Out of 11 crystals that contain selenium, we want the one with a density of 5.06 g/cm³ within 0.20 g/cm³. The density comes from PBE calculations in VASP 6.6.1, done candidate by candidate.

Below is the mean atomic mass of each candidate, known before the search starts.

```json
[
  {"candidate": "PdSe", "structure": "P4_2/m", "mean atomic mass (u)": 92.70},
  {"candidate": "AgBiSe2", "structure": "P3m1", "mean atomic mass (u)": 118.70},
  {"candidate": "InAuSe", "structure": "P4/mmm", "mean atomic mass (u)": 130.25},
  {"candidate": "Hg2TeSe", "structure": "P4/mmm", "mean atomic mass (u)": 151.94},
  {"candidate": "PbSe", "structure": "rock salt", "mean atomic mass (u)": 143.09},
  {"candidate": "Hg2PbSeS2", "structure": "P3m1", "mean atomic mass (u)": 125.25},
  {"candidate": "MgSn2Pb2Te2Se3", "structure": "Cm", "mean atomic mass (u)": 116.82},
  {"candidate": "Zn5Te2Se2S", "structure": "Cm", "mean atomic mass (u)": 77.21},
  {"candidate": "NaAuSe", "structure": "Cmme", "mean atomic mass (u)": 99.64},
  {"candidate": "Li6La2SeC2S", "structure": "Cm", "mean atomic mass (u)": 37.88},
  {"candidate": "KTiSeO", "structure": "Pmm2", "mean atomic mass (u)": 45.48}
]
```

For crystals that contain selenium, earlier results show a density that is mostly higher where the mean atomic mass is higher. We let this guide which candidate to try. We start with AgBiSe2, which gives 6.06 g/cm³. To bring the value down we choose a lower mean atomic mass: NaAuSe has 99.64 u and gives 4.95 g/cm³. This is within the tolerance, so the search ends with this crystal after two runs.